One candidate at a time, PBE calculations in VASP give the maximum zone-centre phonon frequency without LO shift of 8 crystals of space group P4_32_12, until one reaches 180.3 cm⁻¹ within 40.0 cm⁻¹. For each candidate, the mean nearest-neighbour distance is already known from earlier calculations:

```
candidate	mean nearest-neighbour distance (Å)
GeO2	1.7652
Ge	2.5183
SiO2	1.6249
TeS2	2.4146
Si	2.3770
TeSe2	2.6227
TeO2	1.9123
CO2	1.3797
```

Among crystals of space group P4_32_12, a larger mean nearest-neighbour distance mostly goes with a lower maximum zone-centre phonon frequency without LO shift, according to earlier results. This guides the choice of candidates.

First calculated is SiO2. Its maximum zone-centre phonon frequency without LO shift comes out as 1173.2 cm⁻¹.

Too high. The next candidate, TeSe2, has a larger mean nearest-neighbour distance of 2.6227 Å and gives 192.6 cm⁻¹.

With this value inside the tolerance, the crystal is the one sought, and the workflow finishes after two runs.